## What pressure brings the maximum zone-centre phonon frequency without LO shift of ScInN2 (R-3m) to a target value

At what pressure does ScInN2 (R-3m) get a maximum zone-centre phonon frequency without LO shift of 587.5 cm⁻¹, within 1.0 cm⁻¹? Calculations with PBEsol in VASP 6.6.1 answer that. As for the grid, it covers 0, 2, 4 and 6 GPa and nothing in between, since no other settings could be run.

At 0 GPa, the first calculation comes out at 580.5 cm⁻¹. With the first run at the end of the range already too low, the search could only move one way. Running 4 GPa gave 596.0 cm⁻¹. From a linear estimate through the last two runs, the target should be near 1.8 GPa. The closest available setting, 2 GPa, gives 588.2 cm⁻¹. With that, the target is met within tolerance and no further runs are needed.